# Finding the thickness of a film with (11-20) faces that gives LiGaO2 (R-3m) a set electron affinity

The task was to find the thickness of a film with (11-20) faces that brought the electron affinity of LiGaO2 (R-3m) to 3.766 eV, within 0.006 eV. Calculations were done with LDA in VASP. Runs were possible only at 4.3, 5.8, 7.2 and 8.7 Å.

We started at 5.8 Å, which gave 3.749 eV. The result fell short of the target. To find the direction, a second run followed at 7.2 Å, which gave 3.622 eV.

The previous step led away from the target, so 4.3 Å came next. It gave 3.764 eV. This was within the tolerance, and the search ended after three runs.